We look for the biaxial strain in the (0001) plane at which Sc2AlInO6 (R3) has a volume per atom of 11.24 Å³, within 0.03 Å³, using PBE in VASP. We can run the calculations at -2, -1, 0, +1 and +2 %, and at no other settings.

Starting at 0 %, we get 11.35 Å³. Our value is too high. It is known that stretching a crystal usually gives it more volume. Following that, we try −1 % and obtain 11.22 Å³. The result lies within the tolerance, and the search is done after two runs.